Task: among 8 crystals of space group P-42m that contain nitrogen, find one with a minimum direct gap of 2.44 eV, within 0.09 eV. I compute one candidate at a time, using HSE06 in VASP 6.6.1. Before computing the values, I relaxed the structures with PBEsol. Each candidate with its known mean atomic mass:

```json
[
  {"candidate": "ScAl2GaN4", "mean atomic mass (u)": 28.08},
  {"candidate": "Y2ScAlN4", "mean atomic mass (u)": 38.22},
  {"candidate": "Al2GaInN4", "mean atomic mass (u)": 36.82},
  {"candidate": "ScGa2InN4", "mean atomic mass (u)": 44.41},
  {"candidate": "YAl2GaN4", "mean atomic mass (u)": 33.58},
  {"candidate": "Y6AlInN8", "mean atomic mass (u)": 49.21},
  {"candidate": "Sc6AlInN8", "mean atomic mass (u)": 32.72},
  {"candidate": "ScAlGa2N4", "mean atomic mass (u)": 33.43}
]
```

I rely on a trend seen in earlier results for crystals of space group P-42m that contain nitrogen: a higher mean atomic mass usually means a smaller minimum direct gap.

I start with Al2GaInN4. Its minimum direct gap comes out at 3.15 eV.

Too high. Moving to a higher mean atomic mass, the next choice is ScGa2InN4 (44.41 u), which yields 3.01 eV.

That is above the target. Next is Y6AlInN8, with a higher mean atomic mass of 49.21 u. Result: 1.75 eV.

I made three runs in total and found nothing. Judging by those results and the search rule, the wanted mean atomic mass lies between 44.41 u and 49.21 u. I have no untried candidate there. The closest I got was 3.01 eV, for ScGa2InN4.